Among 13 crystals that contain niobium, we want the one whose formation energy lies within 0.100 eV/atom of −2.510 eV/atom. We calculate the formation energy for one candidate at a time with r2SCAN+rVV10, using VASP.

Previous calculations provide the mean nearest-neighbour distance for every candidate:

| candidate | mean nearest-neighbour distance (Å) |
|---|---|
| NbN (rock salt) | 2.2017 |
| NbSiC2 (R3m) | 1.7700 |
| NbMoS4 (Cm) | 2.4221 |
| NbWS4 (C2/m) | 2.4197 |
| K2TaNbO6 (C2) | 2.0981 |
| NbWSeS3 (P3m1) | 2.4653 |
| LaNbPb2O6 (Pmm2) | 2.0816 |
| NbAg (CsCl type) | 2.8416 |
| ZrNbGe2O8 (I-4m2) | 1.8222 |
| Nb2WMoS8 (Pmm2) | 2.4352 |
| NbRuMo2 (P4/mmm) | 2.7303 |
| Nb2Al3Pt (P6_3/mmc) | 2.6256 |
| Nb2AlN (P6_3/mmc) | 2.3644 |

Earlier results for crystals that contain niobium show that those with a larger mean nearest-neighbour distance mostly have a higher formation energy. We use this to guide the choice of the next candidate.

The calculation for NbRuMo2, our first candidate, returns 0.064 eV/atom. That is above the target, so the next candidate should have a smaller mean nearest-neighbour distance: ZrNbGe2O8, whose mean nearest-neighbour distance is 1.8222 Å. It gives −2.470 eV/atom. This is close enough to the target, and the search among the candidates ends here after two runs.